This memo describes a search among 12 crystals of space group R-3m for one with a minimum optical phonon frequency of 84.34 cm⁻¹, within 4.00 cm⁻¹. Candidates are calculated one by one with PBEsol in VASP.

The following table summarises the bulk modulus of the candidates, taken from earlier calculations.

| candidate | bulk modulus (GPa) |
|---|---|
| Sc2GaInN4 | 206.25 |
| KLuF4 | 60.58 |
| Sr2BN2Cl | 51.22 |
| Tl2BrCl | 22.16 |
| K4CdP2 | 17.70 |
| Sc2AsO | 123.26 |
| RbLuSe2 | 40.68 |
| Li4BrN | 40.43 |
| Cs2Sn2O3 | 24.73 |
| HfGe5N8 | 216.03 |
| BaHgS2 | 27.34 |
| ScAl2GaN4 | 238.84 |

Within crystals of space group R-3m, earlier results show a higher minimum optical phonon frequency for most of those with a higher bulk modulus. This serves as a guide in choosing among the candidates.

The search begins with Sc2AsO. Its minimum optical phonon frequency is calculated as 177.95 cm⁻¹.

The result lies above the target, so K4CdP2 is taken next because of its lower bulk modulus of 17.70 GPa. It gives 52.40 cm⁻¹.

A straight line through the last two results puts the target at a bulk modulus of about 44.55 GPa. Of the remaining candidates, RbLuSe2 comes nearest (40.68 GPa), and it gives 67.65 cm⁻¹.

The linear estimate based on the last two results corresponds to a bulk modulus of approximately 65.83 GPa. The next candidate is therefore KLuF4, with 60.58 GPa, which gives 83.73 cm⁻¹.

The crystal sought has thus been found after four runs.